Screening crystals that contain yttrium for a target maximum zone-centre phonon frequency without LO shift

To find which of 10 crystals that contain yttrium reaches a maximum zone-centre phonon frequency without LO shift of 316.61 cm⁻¹, to within 20.00 cm⁻¹, the candidates go through LDA calculations in SIESTA 5.4.2 one at a time. Earlier calculations supply one number per candidate, the volume per atom:

```json
[
  {"candidate": "YAgO2", "structure": "R-3m", "volume per atom (Å³)": 15.8},
  {"candidate": "YAlO3", "structure": "R-3c", "volume per atom (Å³)": 9.8},
  {"candidate": "Y2Mg3As4", "structure": "P-43m", "volume per atom (Å³)": 27.9},
  {"candidate": "YInO3", "structure": "R32", "volume per atom (Å³)": 13.4},
  {"candidate": "YS", "structure": "rock salt", "volume per atom (Å³)": 19.9},
  {"candidate": "YSc2N3", "structure": "C2/m", "volume per atom (Å³)": 12.0},
  {"candidate": "YInAg2", "structure": "Heusler", "volume per atom (Å³)": 19.7},
  {"candidate": "YInAu2", "structure": "Heusler", "volume per atom (Å³)": 19.8},
  {"candidate": "LiYCu4", "structure": "F-43m", "volume per atom (Å³)": 13.9},
  {"candidate": "Y2GaInN4", "structure": "P2/m", "volume per atom (Å³)": 12.5}
]
```

The search is guided by earlier results for crystals that contain yttrium, in which a larger volume per atom usually came with a lower maximum zone-centre phonon frequency without LO shift. We begin with YAgO2. Its maximum zone-centre phonon frequency without LO shift comes out as 627.96 cm⁻¹. That is too high, so the next candidate should have a larger volume per atom: YS, at 19.9 Å³. It gives 310.27 cm⁻¹. This crystal meets the target, and the search stops here.